From 11 crystals of space group R32, a crystal with a mean nearest-neighbour distance of 2.180 Å, within 0.030 Å, is to be found. Candidates are calculated singly with PBEsol in VASP. Each candidate is listed below together with its known mean atomic mass.

```
candidate   mean atomic mass (u)
Zr3Hf3C2N2                 86.12
CdSiO3                     37.70
SiO2                       20.03
ScAl3O6                    22.19
KBe2BBr2O3                 30.64
ScGa3O6                    35.01
SrZrFe2O6                  38.65
V2Ga3As3                   66.98
ScIn3O6                    48.54
Hf3W3Sb2                  166.31
Zr3W3Sb2                  133.59
```

Among crystals of space group R32, a higher mean atomic mass has mostly been found together with a larger mean nearest-neighbour distance in earlier calculations, and the search is guided accordingly. First, ScGa3O6 is calculated. Its mean nearest-neighbour distance is 1.949 Å. This is too low, so a crystal with a higher mean atomic mass is taken next: V2Ga3As3, with 66.98 u. It gives 2.565 Å. A straight line through the last two points meets the target at a mean atomic mass of about 47.00 u. The nearest remaining crystal is ScIn3O6 (48.54 u), which gives 2.104 Å. No crystal meeting the target of 2.180 Å was found. The results and the search rule place the required mean atomic mass in the interval from 48.54 u to 66.98 u, and this interval is not reached by any candidate not yet computed. The result closest to it was that of ScIn3O6, with 2.104 Å.